## Screening crystals of three elements by minimum direct gap

Using optB88-vdW in VASP 6.6.1, we calculate the minimum direct gap of 11 crystals of three elements one after the other until one of them comes within 0.20 eV of 4.52 eV. The candidates and their formation energy, as known from earlier calculations, are these:

```
candidate     structure  formation energy (eV/atom)
Pb2SeS           P4/mmm                       −0.65
Ga2TeSe             R3m                       −0.44
Pb2SeS             R-3m                       −0.67
ZnBeTe2          Pmc2_1                       −0.42
ZnBeS2           Pmc2_1                       −1.11
CaTiO3              R3c                       −3.50
ZrPtSi     half-Heusler                       −1.01
LuYF6              P2/m                       −4.34
ZrAsBr             P3m1                       −1.11
K2BrCl           P4/mmm                       −2.10
Tl2BrCl          P4/mmm                       −1.13
```

In crystals of three elements, as earlier results show, the minimum direct gap mostly decreases as the formation energy becomes higher. This served as our guide in the search. We start with LuYF6, which gives 7.48 eV. Since the value is too high, the next choice is K2BrCl, with a higher formation energy of −2.10 eV/atom. Its result is 4.40 eV. This crystal is the one the search was after. Finding it took two runs in total.